The task is to find, among 9 crystals of three elements, a crystal with a volume per atom of 34.323 Å³, give or take 0.400 Å³. We compute the candidates one by one with PET-MAD-S 1.6 in UPET.

Known values of the mean atomic mass for the candidates:

| candidate | mean atomic mass (u) |
|---|---|
| NaMoO3 (cubic perovskite) | 33 |
| ZnCdSe2 (Cm) | 84 |
| MgCdTe2 (Cm) | 98 |
| W2S5O (I4/mmm) | 68 |
| Ca2PF (R-3m) | 33 |
| Ga4SbP3 (P-43m) | 62 |
| Ga3InAs4 (P-4m2) | 78 |
| Au2PbP2 (Cmcm) | 133 |
| Si2SnO6 (C222) | 30 |

In crystals of three elements, a larger volume per atom mostly goes with a higher mean atomic mass, according to earlier results. This guides the search. The search begins with Ga4SbP3. The result is 22.234 Å³. Since the result is too low, the next candidate has a higher mean atomic mass: MgCdTe2, at 98 u, giving 34.398 Å³. This crystal fits, and the search is done after two runs.